Our task is to find, among 13 crystals of space group P3m1, a crystal with a mean nearest-neighbour distance of 2.4439 Å, within 0.0200 Å. Each candidate gets its own PBE+D3(BJ) calculation in VASP. We already know the mean atomic mass of every candidate, so we list it here:

```
candidate	mean atomic mass (u)
GaIn2AsP2	72.7
YAlO3	32.8
Bi2TeSe	156.1
Bi4P2Te5Se	134.6
ZnSnS3	56.1
TiWTeSe3	99.4
Pt3SnSe2S6	87.9
PtGeSe2S2	81.6
NbBiBr	127.3
Ga6In2TeSe7	83.0
WMoTeS3	83.9
HfTa2SeS5	86.6
Ga4Tl4Se5S3	99.2
```

We lean on a trend from earlier results. In crystals of space group P3m1, the ones with a higher mean atomic mass mostly show a larger mean nearest-neighbour distance, and that tells us where to look.

Our first calculation, for Pt3SnSe2S6, gives a mean nearest-neighbour distance of 2.4678 Å. That is too high, so we pick a crystal with a lower mean atomic mass: WMoTeS3, at 83.9 u, which gives 2.4612 Å. So this is the crystal we are looking for, and we stop after two runs.